At which pressure does the density of ZrHf3 (Pmm2) reach 12.129 g/cm³, within 0.010 g/cm³? This is answered here by calculations with PBEsol in the unnamed code. For reference, the available settings are 0, 0.5, 1 and 2 GPa, and no others.

Starting at 0 GPa, the calculation gives 11.921 g/cm³.

The value so far is too low. Since pressure raises the density, the next run moves to 0.5 GPa, which gives 11.975 g/cm³.

A straight line through the last two runs reaches the target at about 1.93 GPa. The nearest available setting is 2 GPa, which gives 12.134 g/cm³.

The value is now close enough to 12.129 g/cm³, and the search ends after three runs.